**Share of Si replaced by Sn required for a target lattice parameter c in SiSeS (P1)**

We want to find the share of Si replaced by Sn that brings the lattice parameter c of SiSeS (P1) to 8.20 Å, within 0.01 Å. The lattice parameter c is calculated with PBEsol, using VASP. The available settings are limited to 0, 25, 50 and 75 %, and no runs are possible between or beyond them.

At 25 %, the first calculation gives 8.16 Å. The value is below the target. With only one run it is not yet clear which direction raises it, so the next run is at 50 %, which gives 8.21 Å. The value falls within the tolerance of the target, which completes the search in two runs.